## Determination of the biaxial strain in the (10-10) plane that gives LuOs3B2 (P6/mmm) the required strain normal to the plane

The question addressed here is which biaxial strain in the (10-10) plane gives LuOs3B2 (P6/mmm) a strain normal to the plane of -0.765 %, with a tolerance of 0.100 %. The answer is obtained from r2SCAN calculations in the unnamed plane-wave code. Calculations are available only at the following settings: -1.6, -0.8, +0.8 and +1.6 %.

The first run, at -1.6 %, gives 1.549 %. With the value too high, the relation that a crystal that is stretched in a plane usually gets thinner across it determines the side on which to continue. The run at +0.8 % returns -0.727 %. As this lies within the tolerance, the search terminates here.